### Which biaxial strain in the (0001) plane puts the volume per atom of ZnHgTeS (P3m1) where I want it

Question for this entry: at which biaxial strain in the (0001) plane does the volume per atom of ZnHgTeS (P3m1) come to 27.14 Å³ (within 0.04 Å³)? I answer it with PBEsol runs in Quantum ESPRESSO 7.5. My runs have to be done at one of -0.75, 0, +0.75 and +1.5 %.

Run 1 at 0 %: 26.65 Å³.

Result is too low. From physics, stretching a crystal usually gives it more volume. Next I ran +1.5 %, and it gave 27.16 Å³.

That matches 27.14 Å³ within tolerance. Done.

Between the runs, an interpolation puts exactly 27.14 Å³ at about +1.441 %.